Using PBEsol in VASP 6.6.1, candidates from 13 crystals that contain beryllium are calculated one after another until one has a mean nearest-neighbour distance of 2.1717 Å, within 0.0300 Å.

Already available for all candidates is the mean atomic mass:

| candidate | structure | mean atomic mass (u) |
|---|---|---|
| MnBe2Co | Heusler | 33 |
| Na2BeSnS4 | I-4 | 38 |
| Be2CuH6 | C222 | 10 |
| Be7HgTe2S6 | P3m1 | 44 |
| CaBe2Sb2 | P-3m1 | 60 |
| Be5HgTe6 | Cm | 84 |
| MnBe3CdAu3 | R3 | 98 |
| BeInN | P2_1/c | 46 |
| Hf3Be | P6_3/mmc | 136 |
| MgBeSe2 | P-4m2 | 48 |
| Ta3Be2 | P4/mbm | 112 |
| Be2SeS | P-4m2 | 32 |
| ZnBeS2 | I-42d | 35 |

Earlier results show a pattern for crystals that contain beryllium. Those with a higher mean atomic mass mostly also have a larger mean nearest-neighbour distance, which guides the next pick.

Calculated first, Na2BeSnS4 has a mean nearest-neighbour distance of 2.3112 Å. The result exceeds the target, so the search moves to a lower mean atomic mass: Be2SeS (32 u) yields 2.1403 Å. The result falls short, so the search moves to a higher mean atomic mass: ZnBeS2 (35 u) yields 2.1583 Å. The result for ZnBeS2, 2.1583 Å, is within tolerance. In all, three runs.